Goal for Li2MgSi2O6 (R-3): find the pressure that gives an effective electron mass of 0.513 mₑ, to within 0.002 mₑ. Runs are done in VASP at the PBE level. We can set up runs at 0, 3, 6, 9 and 12 GPa and at no other setting.

The first setting tried is 0 GPa, which gives 0.442 mₑ.

With the first run at the end of the range and the result too low, the search can only go one way. 6 GPa comes next and gives 0.507 mₑ.

The last step went the right way but not far enough. Further on, at 9 GPa, the value is 0.513 mₑ.

Close enough to 0.513 mₑ. Stopped after three runs.